The question here concerns LuAuGe (P6_3mc): for what strain along [0001] under uniaxial stress is its transverse strain equal to -0.110 %, within 0.020 %? I address it with PBEsol, as implemented in SIESTA 5.4.2. The available data are limited to the settings -1, -0.5, +0.5 and +1 %.

I started the search at -1 %, where the value comes out as 0.183 %. The value so far is too high. Since a crystal that is stretched in one direction usually shrinks across it, I move to -0.5 %, which gives 0.090 %. From the last two runs, a linear estimate puts the target at roughly +0.58 %. At +0.5 %, the nearest available setting, the result is -0.106 %. I thus arrive at +0.5 %, where the value of -0.106 % satisfies the target of -0.110 %.